# A minimum direct gap target and a screen of crystals of space group P3m1

Among 12 crystals of space group P3m1, which one reaches a minimum direct gap of 0.7 eV, within 0.1 eV? Candidates are calculated one by one with r2SCAN in VASP. The table below lists the volume per atom of each candidate, as known from earlier calculations.

```
candidate    volume per atom (Å³)
Mg3Hg3Te5Se                 33.42
YScInN3                     12.91
Zn2BeS3                     17.85
Cd2HgTe3                    35.36
Cd8TeSe3S4                  27.85
Cd4Pb2Se3S3                 30.24
Sc4InBAs6                   24.67
Mg4TeS3                     25.05
SiGeSn4O8                   16.18
Al2Ga3BN6                   10.22
GaSb3N4                     18.99
SiGe2C3                     11.67
```

For crystals of space group P3m1, earlier results suggest that a larger volume per atom usually comes with a smaller minimum direct gap, so the choice follows that trend.

I began with Zn2BeS3 and got a minimum direct gap of 3.4 eV.

To bring the value down, Cd2HgTe3 is next, as its volume per atom is larger (35.36 Å³). The result is 0.4 eV.

Based on a straight line through the previous two results, a volume per atom of about 33.61 Å³ should do it. That makes Mg3Hg3Te5Se (33.42 Å³) the best choice left, and it gives 0.6 eV.

It falls within the tolerance, so the crystal has been found.